I looked for the strain along [001] under uniaxial stress at which Si2GeN4 (Pm) has a uniaxial stress of −4.18 GPa, within 0.40 GPa. The runs used SevenNet-0+D3(BJ) in SevenNet 0.13.0. Keep in mind that the settings are limited to -1.6, -0.8, +0.8 and +1.6 %.

First I tried +0.8 %. The result was 1.99 GPa. The value is too high. From physics, more stretching needs more tensile stress. So the next run uses −0.8 %. The result is −1.97 GPa. From the last two runs, a linear estimate gives roughly −1.69 %. So I ran −1.6 %, the nearest setting. That gave −3.93 GPa. This lies within the tolerance of the target. The search took three runs.